We look for the thickness of a film with (110) faces at which the mean nearest-neighbour distance of HfPdBi (I4mm) reaches 2.8081 Å within 0.0010 Å, and answer this with rev-vdW-DF2 calculations in CP2K. The available settings are 7.2, 9.6, 11.9 and 14.3 Å, and no others.

The search begins at 7.2 Å, where the result is 2.8053 Å. A first result below the target at the outermost setting leaves only one direction open. The search therefore turns to 9.6 Å and finds 2.8083 Å. The result meets the target within the tolerance, and the search stops after two runs.